Finding the biaxial strain in the (010) plane that gives Ga4GeO8 (C2/m) a chosen mean nearest-neighbour distance

This search looks for the biaxial strain in the (010) plane that gives Ga4GeO8 (C2/m) a mean nearest-neighbour distance of 1.849 Å, to within 0.001 Å. Each run is a PBEsol calculation in VASP. Calculations are available only at -2, -1, 0, +1 and +2 %.

At 0 %, the first result is 1.856 Å.

So far the value was too high. The search moved to -1 % because stretching a crystal usually moves its atoms apart. This run gave 1.849 Å. The value is within the tolerance of the target, so the search stopped.